**Screening crystals with the zinc-blende structure for a target lattice parameter a**

The question is which of 12 crystals with the zinc-blende structure has a lattice parameter a of 5.8286 Å, to within 0.0700 Å. Candidates are calculated one after the other with rSCAN in GPAW.

The mean atomic mass is already known for every candidate. The table below lists it.

```
candidate	mean atomic mass (u)
BiSb	165.37
GaSb	95.74
BAs	42.87
CdS	72.23
CdSe	95.69
SiSn	73.40
CoSi	43.51
AlSb	74.37
SiC	20.05
MgO	20.15
CuCl	49.50
GaBi	139.35
```

Among crystals with the zinc-blende structure, the mean atomic mass and the lattice parameter a mostly rise together, according to earlier results. The search uses this relation.

GaSb is calculated first. The result is 6.1263 Å.

Since the result is too high, a candidate with a lower mean atomic mass is chosen. AlSb has a mean atomic mass of 74.37 u and gives 6.1690 Å.

For AlSb, the value moved the wrong way. The mean atomic mass alone does not determine the result. Further candidates are examined. Since the result is too high, a candidate with a lower mean atomic mass is chosen. CuCl has a mean atomic mass of 49.50 u and gives 5.3573 Å.

Drawing a straight line through the two latest results gives a mean atomic mass of roughly 63.94 u. Among those left, CdS lies nearest, at 72.23 u. It yields 5.8639 Å.

It meets the target of 5.8286 Å within the tolerance. The search ends after four runs.